## Worked exercise: searching crystals that contain chlorine for a given effective hole mass

We are given 12 crystals that contain chlorine. We look for one whose effective hole mass equals 0.741 mₑ to within 0.070 mₑ. Each candidate is calculated separately with PBEsol+D3 in SIESTA 5.4.2.

Earlier calculations give the band gap of each candidate. The table below lists these values.

| candidate | structure | band gap (eV) |
|---|---|---|
| Rb4HCl3 | P4/mmm | 3.24 |
| Na3BrCl2 | P-3m1 | 4.34 |
| CsKAgSbCl6 | F-43m | 1.07 |
| K2AgSbCl6 | Fm-3m | 1.03 |
| CsPb2Cl5 | I4/mcm | 3.66 |
| AgBiPCl | R3m | 0.46 |
| Ca2ZnCl2O2 | I4/mmm | 2.10 |
| Ca2AsCl | R-3m | 1.27 |
| Cs2AgSbCl6 | Fm-3m | 1.10 |
| La2B4BrClO8 | P1 | 4.12 |
| NaClO3 | P2_1/m | 4.68 |
| NaCl | rock salt | 5.16 |

Among crystals that contain chlorine, a larger band gap mostly goes with a larger effective hole mass. This is known from earlier results. It helps us choose the next candidate.

Step 1: calculate CsPb2Cl5. The result is 1.652 mₑ. That value is too high. A smaller band gap should help, so we try Ca2AsCl (1.27 eV). The result is 0.555 mₑ. We draw a straight line through the last two results. It reaches the target near a band gap of 1.68 eV. The closest candidate left is Ca2ZnCl2O2 (2.10 eV), which gives 0.696 mₑ. The result for Ca2ZnCl2O2, 0.696 mₑ, meets the target of 0.741 mₑ. The search took three runs.